For RbLuAsI (R3m), we look for the pressure that gives a minimum optical phonon frequency of 66.8 cm⁻¹, to within 0.9 cm⁻¹. Each run is a PBEsol calculation in the unnamed plane-wave code. Only the settings 0, 1, 2 and 4 GPa are open to calculation, and no values in between can be tried.

Our first calculation is made at 0 GPa. It gives 57.5 cm⁻¹. An extreme setting was used first, and it produced a value below what we want. The search can only go one way from there. The next run, with 1 GPa, gives 62.7 cm⁻¹. A linear estimate from the last two runs puts the target near 1.8 GPa. The nearest setting we can use is 2 GPa, and it gives 67.3 cm⁻¹. The search is finished, since this value is close enough to 66.8 cm⁻¹. It took three runs.